The aim of this search is a lattice parameter a of 5.64 Å within 0.06 Å among 10 crystals with the fluorite structure. The lattice parameter a of each candidate was calculated individually with LDA in VASP.

Each candidate's mean atomic mass is known in advance, as shown in the table below.

```
candidate  mean atomic mass (u)
ZrO2                      41.07
BaCl2                     69.41
IrMo2                    128.04
HfO2                      70.16
SiO2                      20.03
MgF2                      20.77
TiO2                      26.62
CoMo2                     83.61
LuH2                      59.00
RhSn2                    113.44
```

For crystals with the fluorite structure, earlier calculations show that the lattice parameter a mostly rises with the mean atomic mass: a higher mean atomic mass usually comes with a larger lattice parameter a. This guided my choice. The lattice parameter a of RhSn2, the first candidate, is 6.28 Å. Since the result exceeds the target, the next candidate has a lower mean atomic mass. I took HfO2 (70.16 u) and obtained 4.98 Å. From a linear estimate based on the last two results, the target corresponds to a mean atomic mass near 92.13 u. The closest remaining candidate is CoMo2, with 83.61 u. Its result is 5.63 Å. The search therefore ends here, with this crystal as the one sought.